Screening crystals of space group Cm for a target density

The question was which of 12 crystals of space group Cm had a density of 4.840 g/cm³, within 0.100 g/cm³. The density was calculated for one candidate at a time with LDA in CP2K 2026.2. The search made use of the mean atomic mass, known for every candidate, as listed in the following table.

<table>
<tr><th>candidate</th><th>mean atomic mass (u)</th></tr>
<tr><td>In3Ag3TeSe5</td><td>99</td></tr>
<tr><td>Bi2Sb2TeSe2S3</td><td>104</td></tr>
<tr><td>Mg3ZnO4</td><td>25</td></tr>
<tr><td>ScAlIn2O6</td><td>40</td></tr>
<tr><td>Sc2AlGaN4</td><td>30</td></tr>
<tr><td>SiGe</td><td>50</td></tr>
<tr><td>Mg3ZnTe4</td><td>81</td></tr>
<tr><td>Mg3Zn2HgO6</td><td>42</td></tr>
<tr><td>Sb4TeSe5</td><td>101</td></tr>
<tr><td>Co3Ni3Sn4Te2S2</td><td>82</td></tr>
<tr><td>AlGa4As3P2</td><td>59</td></tr>
<tr><td>AlGa3SbPN2</td><td>52</td></tr>
</table>

Among crystals of space group Cm, earlier results had shown that a higher mean atomic mass was mostly accompanied by a higher density. I used this to choose the next candidate.

The search began with Co3Ni3Sn4Te2S2, which gave 8.265 g/cm³. To bring the value down, the search moved to a lower mean atomic mass: Mg3ZnO4, with 25 u, gave 3.596 g/cm³. A linear estimate from the last two results put the target near a mean atomic mass of 40 u. The closest remaining candidate was ScAlIn2O6 (40 u), which gave 5.710 g/cm³. From the last two results, a straight line suggested a mean atomic mass of about 34 u. Among those left, Sc2AlGaN4 was nearest at 30 u, and its result was 5.106 g/cm³. The search ended without a match. Based on the results and the rule that guided the search, the wanted crystal should have had a mean atomic mass between 25 u and 30 u, but none of the untried candidates fell in that range. The closest result was that of Sc2AlGaN4, at 5.106 g/cm³.